The task is to determine the share of Li replaced by Na at which the lattice parameter a of Li2O (antifluorite) reaches 4.57 Å, within 0.05 Å. This is addressed by calculations with PBEsol in VASP. Calculations are available only at the following settings: 0, 25, 50, 87.5 and 100 %.

The first run, at 50 %, gives 5.16 Å. Since the result exceeds the target and the direction is not yet known, a further run is made at 100 %, giving 5.53 Å. As the last step went the wrong way, the next setting, 0 %, is chosen on the other side. It gives 4.59 Å. This is within the tolerance of the target, and the search ends.